Which of the crystals of space group P3m1 that contain sulfur has the wanted volume per atom

This search covers 10 crystals of space group P3m1 that contain sulfur. The target is a volume per atom of 32.09 Å³, within 0.30 Å³, and each candidate gets its own r2SCAN run in the unnamed plane-wave code. Known values of the mean atomic mass for the candidates:

```
candidate,mean atomic mass (u)
Zn2SeS,60.45
Hg3Te2S,148.17
NaLiS2,23.51
AgGaS2,60.43
InAgSeS,83.43
Cd2SeS,83.96
ZnHgS2,82.52
BeCd5Se3S3,75.35
Hg2SeS,128.05
Zn3CdS4,54.60
```

Earlier results show a trend for crystals of space group P3m1 that contain sulfur. A higher mean atomic mass usually comes with a larger volume per atom. We choose candidates with this in mind. We calculate ZnHgS2 first and get 22.61 Å³. Too low. Next is Hg3Te2S, whose mean atomic mass is higher, at 148.17 u. The result is 32.25 Å³. That matches 32.09 Å³. The search ends after two runs.